# Finding a target ionisation energy among films with (100) faces

Which of 13 films with (100) faces has an ionisation energy of 5.05 eV, within 0.10 eV? We calculate the ionisation energy with optB88-vdW in CP2K, one candidate at a time. Before these calculations, we relax the crystal structures with PBEsol.

From earlier calculations, each candidate has the following band gap:

| candidate | crystal structure | film | band gap (eV) |
|---|---|---|---|
| HfO2(100) | – | 8 Å, O at the surface | 4.1 |
| In5SbP4(100) | I-4m2 | 8.5 Å | 0.7 |
| Zn5TeSe2S2(100) | Imm2 | 6.0 Å | 1.4 |
| Hf3Se2O4(100) | – | 8 Å, Se at the surface | 0.9 |
| ZrTiO4(100) | Pmn2_1 | 3.9 Å | 4.2 |
| Hf3S2O4(100) | – | 8 Å, S at the surface | 1.6 |
| CsScF4(100) | I-4m2 | 4.1 Å | 6.0 |
| Si2Ge(100) | C2/m | 5.8 Å, H-capped | 1.6 |
| Ga3SbAs2(100) | Imm2 | 4.1 Å | 1.3 |
| Li2SnO3(100) | Cmc2_1 | 10.1 Å | 2.6 |
| Sr2ZnAsP(100) | Cmc2_1 | 4.2 Å | 0.2 |
| Al2InP3(100) | I-4m2 | 4.0 Å | 2.0 |
| ZnCd4Se3S2(100) | Imm2 | 6.2 Å | 1.7 |

For films with (100) faces, earlier results link a larger band gap to a higher ionisation energy in most cases. We let this steer the search. Our first choice, Zn5TeSe2S2(100), yields 5.35 eV. The value is too high. Next comes Ga3SbAs2(100), whose band gap of 1.3 eV is smaller, and it gives 5.04 eV. This crystal meets the requirement, and we end the search.